This search looked for a crystal among 9 crystals of space group R3m with a band gap of 1.07 eV, within 0.10 eV. The band gap was computed one candidate at a time, with HSE06 in the unnamed code.

The following table gives the volume per atom of the candidates, which had been calculated earlier.

| candidate | volume per atom (Å³) |
|---|---|
| In4AsP3 | 26.37 |
| K2TaNbO6 | 12.81 |
| CdHgS2 | 25.72 |
| BaSrTi2O6 | 12.39 |
| SrTiO3 | 11.87 |
| SnPb4TeSe4 | 29.91 |
| Ga4InP5 | 21.43 |
| MgZnSe2 | 24.73 |
| InGaZnO4 | 11.66 |

For crystals of space group R3m, earlier results had shown that a larger volume per atom mostly went with a smaller band gap. The next candidate was chosen with this in mind.

1. The first calculation was for SrTiO3, and the result was 3.56 eV.
2. Since the result was above the target, I moved to a larger volume per atom and took In4AsP3 (26.37 Å³). This gave 1.01 eV.

This identified the crystal that had been sought, so no more candidates were checked.